Biaxial strain in the (001) plane required for a target minimum optical phonon frequency of SiO2 (rutile)

At which biaxial strain in the (001) plane does the minimum optical phonon frequency of SiO2 (rutile) reach 227.06 cm⁻¹, within 0.50 cm⁻¹? Calculations with PBE in VASP answer this. Runs can be performed at -2, -1, 0, +1 and +2 % and at no other setting.

The first run, at 0 %, gives 222.99 cm⁻¹.

Too low. One run gives no direction, so a second is made at -2 %: 216.54 cm⁻¹.

A linear estimate from the last two runs puts the target near +1.3 %. The closest setting available is +1 %, which gives 225.92 cm⁻¹.

The change went the right way but not far enough. At +2 %, further on, the result is 227.39 cm⁻¹.

The result is within the tolerance, so the search stops here, after four runs.

Interpolated between runs, 227.06 cm⁻¹ corresponds to about +1.78 %.

All runs described above, in order of execution:

```
strain (%)  min. optical phonon at Γ (cm⁻¹)
0                                    222.99
-2                                   216.54
1                                    225.92
2                                    227.39
```